Using GPAW 26.7.0 at the GLLB-SC level, we looked for a crystal among 15 crystals of two elements whose effective hole mass is 2.632 mₑ, within 0.100 mₑ, one calculation at a time. The geometries used here come from an earlier relaxation with r2SCAN. The minimum direct gap of each candidate is already known from earlier calculations:

| candidate | structure | minimum direct gap (eV) |
|---|---|---|
| NaS | P6_3/mmc | 2.8 |
| PbTe | P6_3/mmc | 2.0 |
| Ta2O5 | Cmmm | 5.0 |
| Si9Sn | I-4 | 1.6 |
| Si13Ge | Cm | 1.2 |
| GeTe | P6_3/mmc | 0.6 |
| BaO2 | I4/mmm | 5.5 |
| CuCl | zinc blende | 2.5 |
| SnO2 | P4_2/nmc | 3.1 |
| AuCl | I4_1/amd | 3.2 |
| BeTe | zinc blende | 4.9 |
| CsF | rock salt | 10.7 |
| SiGe | wurtzite | 0.9 |
| Si11Ge | Cm | 1.0 |
| BP | zinc blende | 4.1 |

The choice is guided by earlier results for crystals of two elements: in these, a larger minimum direct gap usually comes with a larger effective hole mass.

For GeTe, the first candidate, the effective hole mass is 0.088 mₑ.

The value is too low, so the next candidate, BaO2, has a larger minimum direct gap (5.5 eV). It yields 3.771 mₑ.

The last two results, taken on a straight line, point to a minimum direct gap near 4.0 eV. Next is BP, closest at 4.1 eV. It gives 0.282 mₑ.

From the last two runs, a linear estimate points to a minimum direct gap of about 5.0 eV. Ta2O5, with 5.0 eV, is closest among the rest and yields 2.657 mₑ.

This crystal matches the target of 2.632 mₑ, and the search stops.